Using GPAW 26.7.0 with LDA, we calculate the effective hole mass of 13 crystals of space group P-4m2 one at a time until one comes within 0.07 mₑ of 1.88 mₑ. The crystal structures had been relaxed beforehand with PBEsol. Each candidate's band gap has been calculated before, and the values are gathered here.

```
candidate   band gap (eV)
GaAlSb2             0.376
NbInO4              1.982
RbTiCuN2            0.794
YNbO4               1.485
Al2Ga3InP6          1.280
GaAlP2              1.488
MgCdTe2             1.274
ZnBeS2              3.022
B2PN                0.383
InAlN2              1.158
ScAlN2              2.044
InAlSb2             0.362
HfSnO4              1.831
```

Earlier results for crystals of space group P-4m2 show that those with a larger band gap mostly have a larger effective hole mass, which helps guide the choice here.

We begin with YNbO4, whose effective hole mass comes out as 1.32 mₑ.

The value falls short, so we move to ScAlN2, with a larger band gap of 2.044 eV, and obtain 1.85 mₑ.

It therefore matches the target of 1.88 mₑ, and the search is complete.